### On the thickness of a film with (10-11) faces required for a given work function of Ni2Pt (P-3m1)

The aim was a work function of 4.680 eV for Ni2Pt (P-3m1), to within 0.003 eV, by adjusting the thickness of a film with (10-11) faces. The calculations used PBE in SIESTA. The geometries used here come from an earlier relaxation with PBEsol. Calculations can only be run at the following settings: 4.3, 6.4, 8.5 and 10.7 Å.

At 4.3 Å, the calculation gives 4.784 eV. With the first run at the end of the available range giving a value that is too high, all remaining settings lie on one side of it. Of these, 8.5 Å is tried next and gives 4.681 eV. This agrees with 4.680 eV within the tolerance, so no further runs are needed.